The exercise asked which of 10 films with (110) faces that contain ruthenium had a density of states near the Fermi level of 0.93 states/eV per atom, within 0.03 states/eV per atom. The density of states near the Fermi level was calculated with PBEsol in SIESTA 5.4.2, one candidate at a time.

Before the search, we gathered the mean nearest-neighbour distance of each candidate from earlier calculations:

\begin{tabular}{lrrr}
\hline
candidate & crystal structure & film & mean nearest-neighbour distance (Å) \\
\hline
ZnRu2Ge(110) & P4/mmm & 8.4 Å & 2.540 \\
HfTiRu2(110) & – & 9 Å, Ti at the surface & 2.602 \\
ZrHfRu2(110) & – & 9 Å, Zr at the surface & 2.716 \\
RuO2(110) & I4\_1/amd & 5.4 Å & 1.883 \\
TaAlNiRu(110) & P4mm & 6.3 Å & 2.535 \\
FeRu2Si(110) & Heusler & 4.2 Å & 2.477 \\
HfRu(110) & – & 9 Å, Hf at the surface & 2.695 \\
Fe2Ni2Ru(110) & – & 8 Å, Ru at the surface & 2.365 \\
LiIn2Ru(110) & Heusler & 6.8 Å & 2.762 \\
HfAlRu2(110) & – & 9 Å, Al at the surface & 2.612 \\
\hline
\end{tabular}

Among films with (110) faces that contain ruthenium, earlier results showed that the density of states near the Fermi level was mostly lower where the mean nearest-neighbour distance was larger. The search followed this trend.

1. A first run was made for HfRu(110), giving 0.61 states/eV per atom.
2. The last value fell short of the target, so FeRu2Si(110), with its smaller mean nearest-neighbour distance of 2.477 Å, was calculated next, giving 1.35 states/eV per atom.
3. Treating the last two results as lying on a straight line suggested a mean nearest-neighbour distance of about 2.601 Å, so HfTiRu2(110), with 2.602 Å, was calculated next, yielding 0.73 states/eV per atom.
4. A straight line through the last two results put the target at a mean nearest-neighbour distance of about 2.562 Å. Of the remaining candidates, ZnRu2Ge(110) came nearest, at 2.540 Å, and gave 1.23 states/eV per atom.

After four runs, the search was stopped. The results gathered and the guiding rule placed the mean nearest-neighbour distance of the wanted crystal between 2.540 Å and 2.602 Å, but no remaining candidate had a value there. Of the crystals computed, HfTiRu2(110) came closest, with 0.73 states/eV per atom.